This search aimed to find, among 14 crystals of space group Imma that contain oxygen, one whose band gap came within 0.100 eV of 1.888 eV. Each candidate was calculated in turn with LDA using GPAW. Before these calculations, the structures had been relaxed using PBEsol.

The mean atomic mass of each candidate was already known and is listed in the following table.

```
candidate  mean atomic mass (u)
MgGaInO4                  38.98
ZnAlGaO4                  32.30
ZnAlInO4                  38.74
SnO2                      50.24
MgAlGaO4                  26.43
InGaZnO4                  44.85
MgAl2O4                   20.32
ZnCoSiO4                  30.91
MgIn2O4                   45.42
MgScGaO4                  29.00
SrZrO3                    45.37
CdTiO3                    41.65
MgZnGeO4                  32.33
ScZnGaO4                  34.87
```

For crystals of space group Imma that contain oxygen, a higher mean atomic mass had mostly coincided with a smaller band gap in earlier results, so candidates were selected with this in mind.

1. The search began with MgIn2O4, which gave 1.350 eV.
2. This was too low, so a crystal with a lower mean atomic mass was tried next: CdTiO3, with a mean atomic mass of 41.65 u. It gave 1.845 eV.

The search therefore ended with this crystal, which came within the tolerance of the target.